Target volume per atom of Nb2NiS5 (Cmcm) by varying the biaxial strain in the (010) plane

At which biaxial strain in the (010) plane does the volume per atom of Nb2NiS5 (Cmcm) reach 18.147 Å³, within 0.030 Å³? Calculations with PBE+D3(BJ) in GPAW answer this. Runs are available only at -2.25, -1.5, -0.75 and 0 %.

The run at 0 % comes first and gives 18.696 Å³. With the value too high and given that stretching a crystal usually gives it more volume, the search continues at −1.5 %: 18.340 Å³. A straight line through the last two runs reaches the target near −2.31 %. The nearest available setting, −2.25 %, gives 18.161 Å³. That matches 18.147 Å³ within tolerance, so the search stops here, after three runs.